The aim is to find which of 14 crystals of two elements has a bulk modulus of 192.7 GPa, within 8.0 GPa. The bulk modulus is calculated for one candidate at a time with MACE-MPA-0 in MACE.

Earlier calculations provide the volume per atom of all candidates. They are collected in the table below.

```
candidate,structure,volume per atom (Å³)
TiO2,Pbca,11.1
NbMo2,Fmmm,16.4
AgPd3,Cu3Au type,16.0
CdSe,zinc blende,30.3
Ta4V,Fmmm,17.4
ZrS,rock salt,17.9
FeCu7,Fm-3m,12.1
TaW3,P4_2/mmc,16.8
SiGe11,P3m1,23.1
Ni5Pd2,Immm,12.3
Al5In,P2/m,18.1
RhPb,R-3m,20.2
Co5Rh,Pmm2,11.6
SiSn,zinc blende,27.3
```

The candidates are crystals of two elements. For such crystals of two elements, earlier results link a larger volume per atom with a lower bulk modulus in most cases. The choice relies on this link.

For the first candidate, TaW3, the bulk modulus comes out as 258.2 GPa. To bring the value down, SiGe11 is calculated next, with a larger volume per atom of 23.1 Å³. It yields 74.7 GPa. Joining the two most recent results by a straight line indicates a volume per atom of about 19.0 Å³. Among those left, Al5In (18.1 Å³) lies nearest and gives 64.7 GPa. Against the trend, Al5In moves the result away from the target. The search continues, with volume per atom treated as a guide rather than a rule. To bring the value up, Ta4V is calculated next, with a smaller volume per atom of 17.4 Å³. It yields 194.5 GPa. The value falls inside the tolerance. This is the crystal the search was for.